# Matching a required maximum atomic spin moment within crystals of space group P6_3/mmc

Among 9 crystals of space group P6_3/mmc, I looked for one with a maximum atomic spin moment of 3.8 μB to within 0.2 μB, running PBE+U in VASP on one candidate after the other. For each candidate, the volume per atom from earlier calculations is as follows.

<table>
<tr><th>candidate</th><th>volume per atom (Å³)</th></tr>
<tr><td>LiNi2AgO4</td><td>11.3</td></tr>
<tr><td>Cs3Zn2CoF9</td><td>16.5</td></tr>
<tr><td>RbNa2Ni3F9</td><td>13.6</td></tr>
<tr><td>Gd10Cd3Rh</td><td>29.5</td></tr>
<tr><td>Gd2IrGe3</td><td>21.1</td></tr>
<tr><td>Sr3Co2MoO9</td><td>12.0</td></tr>
<tr><td>Mn4GaHgO7</td><td>13.7</td></tr>
<tr><td>Cs3Co2F9</td><td>19.2</td></tr>
<tr><td>GdAl3C3</td><td>12.9</td></tr>
</table>

In earlier results for crystals of space group P6_3/mmc, the volume per atom and the maximum atomic spin moment mostly rise together. A larger volume per atom therefore points to a larger maximum atomic spin moment, and that guides the choice.

First up is RbNa2Ni3F9. Its maximum atomic spin moment comes out at 1.8 μB.

To bring the value up, the next candidate has a larger volume per atom: Cs3Zn2CoF9 (16.5 Å³). The result is 2.8 μB.

A linear estimate from the last two points places the target near a volume per atom of 19.4 Å³. The nearest candidate left is Cs3Co2F9 (19.2 Å³), which gives 3.2 μB.

A straight line through the last two results puts the target at a volume per atom of about 23.2 Å³. Of the remaining candidates, Gd2IrGe3 comes closest with 21.1 Å³, and it gives 6.9 μB.

The closest we got was 3.2 μB for Cs3Co2F9. Based on the computed values and the rule the search followed, the volume per atom we are looking for should lie between 19.2 Å³ and 21.1 Å³. There is no untried candidate in that range, so the search stops here.